The goal is to find the pressure at which the product of resistivity and mean free path of Hf (hcp) comes to 14.05 ×10⁻¹⁶ Ω m², give or take 0.01 ×10⁻¹⁶ Ω m². The tool for this is r2SCAN, run in the unnamed plane-wave code. The calculations could be run only at 0, 1, 2 and 4 GPa.

The first run, at 4 GPa, gives 13.82 ×10⁻¹⁶ Ω m². The first run sat at one end of the range of settings, and its result came out too low. That leaves settings on one side only. The next run, at 1 GPa, gives 14.00 ×10⁻¹⁶ Ω m². A straight line through the last two runs reaches the target at about 0.2 GPa. The nearest available setting is 0 GPa, which gives 14.05 ×10⁻¹⁶ Ω m². With 14.05 ×10⁻¹⁶ Ω m² at 0 GPa, the target of 14.05 ×10⁻¹⁶ Ω m² is met. Three runs were needed in all.

All of the calculations described so far appear below. They are listed in the order they were run.

| pressure (GPa) | resistivity × mean free path (×10⁻¹⁶ Ω m²) |
|---|---|
| 4 | 13.82 |
| 1 | 14.00 |
| 0 | 14.05 |